To find the crystal among 10 crystals that contain boron whose band gap is 4.232 eV, within 0.200 eV, the candidates were calculated one by one with VASP 6.6.1 at the r2SCAN level. All calculations were done on structures that had previously been relaxed with rVV10.

The mean atomic mass of every candidate is already known and is listed in the table below.

| candidate | mean atomic mass (u) |
|---|---|
| GaBSbN (R3m) | 54.08 |
| AlGa2B2N5 (Imm2) | 25.81 |
| BN (P-6m2) | 12.41 |
| AlGaB2P4 (Pmm2) | 30.28 |
| BN (P6_3/mmc) | 12.41 |
| B2SbN (P-3m1) | 39.35 |
| AlB5N6 (P-62m) | 13.76 |
| AlGa2BN4 (Cm) | 29.16 |
| AlGaB2As4 (Pmm2) | 52.25 |
| AlGaB2Sb4 (Pmm2) | 75.67 |

Previous results for crystals that contain boron reveal a tendency for a higher mean atomic mass to accompany a smaller band gap, and the candidates were chosen with this in mind.

The search begins with AlGaB2As4, for which the calculation gives 1.126 eV. The value is below the target, so the search moves to a candidate with a lower mean atomic mass. This is AlB5N6, whose mean atomic mass is 13.76 u, and it gives 4.397 eV. This is close enough to the target of 4.232 eV, so this crystal is the one that was sought, found after two runs.